Calculations with SevenNet-0 in SevenNet are used, one candidate at a time, to find which of 11 crystals that contain lead has a longitudinal speed of sound of 6.45 km/s to within 0.10 km/s. Listed in the following table is the volume per atom of each candidate, as obtained in earlier calculations.

| candidate | volume per atom (Å³) |
|---|---|
| BaSrPb2O6 (Cmmm) | 16.001 |
| SnPb3Se4 (P4/mmm) | 29.530 |
| Rb2PbSeSO6 (R-3m) | 19.174 |
| SnPbB2O6 (R-3) | 12.480 |
| Pb4SeS3 (Pm-3m) | 27.849 |
| CaTi2PbO6 (Pmm2) | 13.730 |
| SrPb3O4 (Pm-3m) | 18.142 |
| HfSiGePbO8 (Imm2) | 11.081 |
| HfSiGePbO8 (P-1) | 11.109 |
| SnPb3S4 (Pm-3m) | 26.522 |
| TlPbBr3 (Pnma) | 35.852 |

As earlier results for crystals that contain lead show, those with a larger volume per atom tend to have a lower longitudinal speed of sound, which serves as a guide in choosing candidates.

First, TlPbBr3 is calculated, giving a longitudinal speed of sound of 1.83 km/s. To bring the value up, the next candidate is HfSiGePbO8 (Imm2), whose volume per atom is smaller at 11.081 Å³. The result is 6.39 km/s. With this result inside the tolerance, the search among crystals ends after two runs.